Which of 11 point defects in crystals that contain phosphorus has a maximum gap near the Fermi level of 2.5 eV, within 0.1 eV? The maximum gap near the Fermi level is calculated with HSE06 in the unnamed plane-wave code, one candidate at a time. Values of distance to the site's neighbours, known from earlier calculations, are as follows for each candidate.

```
candidate,crystal structure,defect,mean distance to neighbours (Å)
AuPO4,C2/c,4.17% Se,2.192
CdP2,Pna2_1,"Zn-doped, cell of 24 atoms",2.464
In3AgP2Te2,P-4m2,"S-doped, cell of 32 atoms",2.663
CdSnP2,I-42d,"Ge-doped, cell of 40 atoms",2.356
Al4Ga2As3P3,P3m1,"Mg-doped, cell of 48 atoms",2.491
MgPSe3,–,"S-doped, sheet, cell of 40 atoms",2.036
BaMg2P2O8,R-3,12.5% As,1.684
Ca3Zn2Cu2P4,P-3m1,"Sb-doped, cell of 33 atoms",2.528
Na2Ge3P3,C2/m,"Mg-doped, cell of 32 atoms",3.316
In4CdP4S,R3m,"Al-doped, cell of 40 atoms",2.413
Mg2InPN4,Pmn2_1,"Ge-doped, cell of 64 atoms",1.885
```

For point defects in crystals that contain phosphorus, earlier results suggest that a larger distance to the site's neighbours usually comes with a smaller maximum gap near the Fermi level, so the choice follows that trend.

For Mg-doped Na2Ge3P3, chosen first, the result is 1.3 eV. The result is below the target. The next candidate should have a smaller distance to the site's neighbours, and S-doped In3AgP2Te2 (distance to the site's neighbours 2.663 Å) gives 0.4 eV. With S-doped In3AgP2Te2, the value went in the wrong direction. The distance to the site's neighbours evidently does not decide the result on its own, and the search goes on. A candidate with a smaller distance to the site's neighbours should bring the value up. The next one is AuPO4 with 4.17% Se, whose distance to the site's neighbours is 2.192 Å, and it gives 2.5 eV. Its result lies within the tolerance, so this is the crystal that was looked for.